We searched for the share of P replaced by N that brought the lattice parameter a of In4AsP3 (P-43m) to 5.919 Å, within 0.030 Å, using PBEsol calculations in GPAW. Runs were limited to 0, 33.3, 66.7 and 100 %, and the answer was sought among these settings only.

At 33.3 %, the first calculation gave 5.697 Å. This came out too low, but one run alone did not show the direction, so a second run followed at 66.7 %, giving 5.472 Å. From the last two runs, a linear estimate placed the target near 0 %. We used the closest available setting, 0 %, and obtained 5.925 Å. The value fell within the tolerance around the target of 5.919 Å, which ended the search.